In this part we want to find the biaxial strain in the (001) plane at which the strain normal to the plane of Ba2HfTiO6 (P4/mmm) reaches 0.5 %, within 0.1 %. To answer this we ran calculations with PET-OMAD-S in UPET 0.3.1. Our choice was restricted to the settings we could actually run, which were -1.5, -0.75, +0.75 and +1.5 %.

We started at +0.75 % and got -0.4 %. Since a crystal that is stretched in a plane usually gets thinner across it and our value was too low, it made sense to try -1.5 % next. That run gave 0.9 %. A straight line through the last two runs reaches the target at about -0.81 %. The nearest setting we can use is -0.75 %, and it gives 0.4 %. This meets the target: at -0.75 %, the value is 0.4 %, which is close enough to 0.5 %. We needed three runs in total.